Problem: find the biaxial strain in the (0001) plane for which the volume per atom of Co3CuAg2 (P3m1) is 13.780 Å³, within 0.030 Å³. Method: calculations with PBE, carried out in VASP 6.6.1. We are restricted to runs at -1.6, -0.8, 0, +0.8 and +1.6 %.

We start at 0 %. The result is 13.511 Å³.
It is known that stretching a crystal usually gives it more volume. Since the value so far is too low, this points the search toward +0.8 %, and that setting gives 13.642 Å³.
From a straight line through the two latest points, the target should be near +1.64 %. At +1.6 %, the nearest possible setting, we get 13.772 Å³.
This meets the target of 13.780 Å³ within the tolerance, and the search ends.